Which of the crystals that contain gold has the mean nearest-neighbour distance I am after

Using AM05 in Quantum ESPRESSO 7.5, I compute the mean nearest-neighbour distance of one candidate after another among 9 crystals that contain gold until one is at 2.63 Å to within 0.02 Å. The table below gives the mean atomic mass of each candidate, which I already had.

| candidate | mean atomic mass (u) |
|---|---|
| InAuO (P4/mmm) | 109.26 |
| Al2CuAu (P-3m1) | 78.62 |
| ZnAuAs (half-Heusler) | 112.42 |
| YInAu2 (Heusler) | 149.42 |
| Al2Au (antifluorite) | 83.64 |
| AuPt (R-3m) | 196.03 |
| Au3PS3 (R3c) | 102.58 |
| Cu3Au (Cu3Au type) | 96.90 |
| Ta6AuSb (Pm-3) | 175.55 |

For crystals that contain gold, earlier results suggest that when the mean atomic mass is higher, the mean nearest-neighbour distance is mostly larger as well. That guides my next pick. The first candidate is InAuO, and its mean nearest-neighbour distance comes out as 2.30 Å. The result is below the target, so I picked Ta6AuSb, with a higher mean atomic mass of 175.55 u. Result: 2.68 Å. The result is above the target, so I picked YInAu2, with a lower mean atomic mass of 149.42 u. Result: 2.98 Å. With YInAu2 the result got further from the target, so the mean atomic mass alone does not decide it. To bring the value down I chose ZnAuAs, whose mean atomic mass of 112.42 u is lower. Its result is 2.64 Å. This is within tolerance, so the search ends here after four runs.